Which of 8 crystals that contain nitrogen has a maximum zone-centre phonon frequency without LO shift of 1029.3 cm⁻¹, within 20.0 cm⁻¹? To find out, the maximum zone-centre phonon frequency without LO shift is calculated with revPBE+D3(BJ) in CP2K for one candidate at a time.

As a starting point, earlier calculations supply the volume per atom of each candidate, summarised below.

```
candidate  structure  volume per atom (Å³)
In2AsN         P-4m2                 21.46
ZnGeN2           R3m                 11.65
Al2InP2N        P3m1                 18.05
ZnGeN2          P3m1                 11.63
GaN         wurtzite                 11.56
ZnSnN2          P3m1                 13.70
BN          wurtzite                  5.82
ZnSiN2          P3m1                 10.35
```

Earlier results for crystals that contain nitrogen show that those with a larger volume per atom mostly have a lower maximum zone-centre phonon frequency without LO shift. We use this to guide the choice among the candidates.

For GaN, the first candidate, the calculation yields 681.8 cm⁻¹. The result lies below the target, and we therefore turn to a crystal with a smaller volume per atom: BN, whose volume per atom is 5.82 Å³. It gives 1134.2 cm⁻¹. This is too high, so the next candidate should have a larger volume per atom. We take ZnSiN2, with a volume per atom of 10.35 Å³, and obtain 1028.8 cm⁻¹. This crystal therefore meets the target of 1029.3 cm⁻¹ within the tolerance, and the search ends after three runs.